Using UPET with PET-OMat-S, we screen 13 crystals that contain tantalum one by one for a formation energy of 0.520 eV/atom within 0.030 eV/atom.

The mean nearest-neighbour distance of each candidate is known from earlier calculations, as listed below.

```
candidate          mean nearest-neighbour distance (Å)
TaZnN2 (P-6m2)                                    2.19
TaNbCN (R-3m)                                     2.21
TaNbBi2 (Imm2)                                    2.88
TaAl2Co (P4/mmm)                                  2.72
ZrTaAl4Co6 (Pmm2)                                 2.54
Ta8N5 (Cmmm)                                      2.18
ZrTaRuN3 (P-6)                                    2.12
Ta4WC5 (R-3m)                                     2.22
Ta3Si5 (Pmmm)                                     2.57
Ti2TaCo8W (P3m1)                                  2.46
TaNbGaCo3 (P-6m2)                                 2.50
TaNb7N8 (Fmm2)                                    2.24
TaSiGe (Fdd2)                                     2.60
```

Earlier results show that crystals that contain tantalum with a larger mean nearest-neighbour distance mostly have a higher formation energy. The selection follows this trend.

TaNbGaCo3 is tried first, with a formation energy of -0.275 eV/atom.

This is too low, so a crystal with a larger mean nearest-neighbour distance follows: TaNbBi2 (2.88 Å), giving 0.503 eV/atom.

With this result, the crystal matching 0.520 eV/atom is found.